# Worked example: choosing among crystals that contain selenium by band gap

In this exercise we search among 14 crystals that contain selenium for one whose band gap is 3.12 eV within 0.10 eV. Each candidate is calculated in turn with LDA in GPAW. We start from structures that had already been relaxed with PBEsol.

Before any calculation, the mean atomic mass of all candidates is known. It is listed below.

```
candidate           mean atomic mass (u)
AlCuSe2 (I-42d)                    62.12
K3NaSe2O6 (P-3)                    32.85
Zn3Te2Se (C222)                    88.39
Ga2In2TeSe3 (Fmm2)                 91.70
NaAgSe (P4/nmm)                    69.94
ZnBe3Se2S2 (P3m1)                  39.31
PdPt7Se8 (Pm)                     131.48
Cd4Se3S (P-43m)                    89.83
Zn2Hg2SeS3 (P3m1)                  88.39
PdSe2 (Pa-3)                       88.12
BeSe (NiAs type)                   43.99
MgSc2Se4 (spinel)                  61.44
CdSeO3 (Pnma)                      47.88
Zn2Hg4Te3SeS2 (Pm)                121.58
```

Earlier results for crystals that contain selenium show that mean atomic mass and band gap mostly move in opposite directions, so that a higher mean atomic mass tends to go with a smaller value of band gap. We use this to guide the choice among the candidates. First we calculate NaAgSe and obtain a band gap of 0.00 eV. That falls short, so we pick a candidate with a lower mean atomic mass, namely ZnBe3Se2S2 (39.31 u), which yields 3.14 eV. The result meets the condition, so this is the crystal sought, found after two runs.